The task is to find which of 8 sheets that contain molybdenum has an electron affinity of 3.079 eV, within 0.010 eV. We calculate the electron affinity one candidate at a time with PBE0@PBE in GPAW. A prior PBE relaxation fixes the structures used here.

Earlier calculations supply the band gap for every candidate. The table collects these values.

| candidate | band gap (eV) |
|---|---|
| WMoTe4 | 2.207 |
| WMoSe4 | 2.678 |
| MoTe2 | 2.177 |
| Mo3Te2Se4 | 2.435 |
| MoS2 | 2.833 |
| WMoS4 | 2.971 |
| MoSe2 | 2.596 |
| Mo3Te4Se2 | 2.317 |

Earlier results for sheets that contain molybdenum show that a larger band gap mostly goes with a larger electron affinity. This guides the choice of the next candidate.

Starting with WMoS4, we obtain 3.449 eV.

That is too high, so the next candidate has a smaller band gap: Mo3Te2Se4, at 2.435 eV. It gives 3.129 eV.

Fitting a straight line to the last two points gives a band gap of roughly 2.351 eV. Of the remaining crystals, Mo3Te4Se2 comes closest at 2.317 eV. It yields 3.119 eV.

Above target. Next comes WMoTe4, with a smaller band gap (2.207 eV), and the result is 3.069 eV.

This crystal satisfies the target of 3.079 eV within the tolerance, and the search closes after four runs.